Which of the crystals of space group P-3m1 has the wanted maximum zone-centre phonon frequency without LO shift

Among 13 crystals of space group P-3m1, we looked for one with a maximum zone-centre phonon frequency without LO shift of 784.12 cm⁻¹, within 20.00 cm⁻¹. The maximum zone-centre phonon frequency without LO shift was calculated with PBEsol in the unnamed plane-wave code, candidate by candidate.

Each candidate had a mean nearest-neighbour distance from previous calculations. These values are listed below.

\begin{tabular}{lr}
\hline
candidate & mean nearest-neighbour distance (Å) \\
\hline
ZnIn2Ni & 2.5215 \\
ScInW2O8 & 1.8925 \\
Al4W5 & 2.6073 \\
Mg3Sb2 & 2.8736 \\
Y2S3 & 2.7000 \\
MgBe2N2 & 1.8505 \\
Rh3Si2 & 2.3984 \\
Nb2VC3 & 2.1585 \\
TaNb2C3 & 2.2170 \\
HfNb2C3 & 2.2411 \\
AlWN2 & 2.0566 \\
Ag2AuSb & 2.8507 \\
ScInCu2O4 & 1.8953 \\
\hline
\end{tabular}

We relied on a trend seen in crystals of space group P-3m1. Where the mean nearest-neighbour distance was larger, the maximum zone-centre phonon frequency without LO shift was mostly lower. The next candidate was picked on that basis.

We started with Ag2AuSb. It gave 162.30 cm⁻¹. The value fell short, so we moved to a smaller mean nearest-neighbour distance. AlWN2, at 2.0566 Å, gave 720.23 cm⁻¹. Fitting a straight line to the last two results gave a mean nearest-neighbour distance of about 1.9657 Å. The next run was on ScInCu2O4, with 1.8953 Å. The value was 729.53 cm⁻¹. The result was below the target. We chose MgBe2N2, whose mean nearest-neighbour distance was smaller at 1.8505 Å. It gave 793.91 cm⁻¹. This crystal met the target of 784.12 cm⁻¹. The search ended.